The target is a volume per atom of 10.90 Å³ for Sc3AlIn2N6 (C2/m), to within 0.02 Å³. The setting varied is biaxial strain in the (001) plane, and each run uses MACE-MPA-0+D3(BJ) in MACE. Calculations are available only at the following settings: -2.4, -1.6, -0.8 and 0 %.

A first calculation at 0 % returns 11.24 Å³.

Given that stretching a crystal usually gives it more volume, and that the present result is too high, the search continues with -1.6 %. The value there is 11.01 Å³.

A straight line through the last two runs reaches the target at about -2.37 %. The nearest available setting is -2.4 %, which gives 10.90 Å³.

The search is complete after three runs, since the result lies within the tolerance.